Which of these 15 crystals that contain magnesium reaches a volume per atom of 24.589 Å³, within 0.700 Å³? Candidates are calculated singly with MACE-MPA-0 in MACE.

The table below lists the mean atomic mass of each candidate, known in advance.

| candidate | mean atomic mass (u) |
|---|---|
| Mg2NiTe3 (P6_322) | 81.68 |
| Mg4Se3S5 (P1) | 41.20 |
| Mg2ZrTiO6 (R3) | 28.37 |
| Mg3CO (Cmme) | 20.18 |
| MgZnCdHgSe4 (Pm) | 89.82 |
| Mg3SiGe2P3N3 (P31m) | 31.77 |
| Mg2ZnHgS4 (Cm) | 55.35 |
| Mg4Bi2O (I4/mmm) | 75.88 |
| Mg7Mn (Fm-3m) | 28.13 |
| MgZnSi2N4 (Pc) | 25.24 |
| La2MgCu2 (P4/mbm) | 85.84 |
| LiMg (CsCl type) | 15.62 |
| MgBe4Au3 (R3) | 81.41 |
| Li2MgPb (P6_3/mmc) | 61.35 |
| MgInAgSe3 (Cm) | 80.65 |

For crystals that contain magnesium, earlier results show that those with a higher mean atomic mass mostly have a larger volume per atom, so the choice follows mean atomic mass.

Candidate 1 is MgZnSi2N4, which gives 10.742 Å³. Too low, so the next pick has a higher mean atomic mass: MgZnCdHgSe4, 89.82 u, giving 27.882 Å³. By a straight line through the last two points, the target needs a mean atomic mass near 77.41 u. Mg4Bi2O, with 75.88 u, is closest among the rest and yields 20.298 Å³. Linear estimate from the last two results: a mean atomic mass of about 83.77 u. The closest remaining candidate is La2MgCu2, at 85.84 u. It gives 24.560 Å³. The search ends here: this crystal is the one sought, after four runs.